# Screening of crystals of space group Pnma for a target Debye temperature

We sought, among 11 crystals of space group Pnma, a crystal with a Debye temperature of 191.1 K, within 10.0 K. The Debye temperature was calculated for one candidate at a time with PBEsol in VASP. The table below gives the volume per atom of each candidate, taken from earlier calculations.

| candidate | volume per atom (Å³) |
|---|---|
| ZrPdSi | 16.08 |
| MgGeO3 | 9.25 |
| TiPdSi | 14.45 |
| AgAsS | 22.70 |
| TaPdSi | 14.75 |
| ZrMoSi | 16.53 |
| Sr2Sn | 36.62 |
| ZrNiSi | 14.61 |
| HfPdSi | 15.73 |
| Mg2Ge | 19.87 |
| PtGe | 16.17 |

For crystals of space group Pnma, earlier calculations indicate that the Debye temperature is mostly lower where the volume per atom is larger. This relation informed the order in which candidates were examined.

The calculation for ZrPdSi, the first candidate, gives 469.8 K. Since the result is too high, a candidate with a larger volume per atom was selected, namely Mg2Ge (19.87 Å³), which gives 334.1 K. Joining the last two points by a straight line suggests a volume per atom of roughly 23.86 Å³. We therefore calculated AgAsS (22.70 Å³), the closest of those left, obtaining 191.9 K. The search thus ends with this crystal, whose value agrees with the target of 191.1 K within the tolerance.